The ionisation energy of MoS2 (P6_3/mmc) depends on the number of layers. We look for the number of layers that gives 5.309 eV, within 0.030 eV. For this we run PBE+D3(BJ) calculations in VASP 6.6.1. The runs are limited to 1, 2, 3 and 5 layers.

The first setting tried is 1 layer. It yields 5.890 eV. The first run sits at one end of the available settings. Its value is too high. Settings on one side remain to be tried. Next comes 2 layers, with a result of 5.411 eV. The direction was right, but the step was too small. The next run is at 3 layers. The result is 5.291 eV. The value lies within the tolerance. We stop after three runs.